The target here is a mean nearest-neighbour distance of 2.4485 Å for MnNi (CsCl type), accepted within 0.0020 Å. Runs at different values of the thickness of a film with (110) faces are calculated with PBEsol in GPAW until one meets it. Runs are available only at the following settings: 4.1, 8.1, 12.2 and 16.3 Å.

Starting at 16.3 Å, the calculation returns 2.4586 Å. The first run used the setting at one end of the available range, and its result was too high. Only settings on one side of it remain, so the next run uses 8.1 Å, which gives 2.4356 Å. Since the results at 8.1 Å and 16.3 Å lie on either side of the target, the next run is placed between them, at 12.2 Å. It gives 2.4493 Å. This value matches 2.4485 Å within the tolerance, which ends the search.